At which pressure does the lattice parameter b of Sc3InO6 (Pm) come to 3.432 Å, within a tolerance of 0.002 Å? This is established through calculations with PBE using GPAW. Only the settings 0, 2, 4 and 8 GPa are accessible to calculation.

A first calculation is carried out at 2 GPa and returns 3.442 Å. The result so far is too high. The relation that pressure usually shortens the lattice parameters determines the side on which the search continues, and the calculation at 4 GPa yields 3.433 Å. With this result the target of 3.432 Å is met within the tolerance, and the search is complete.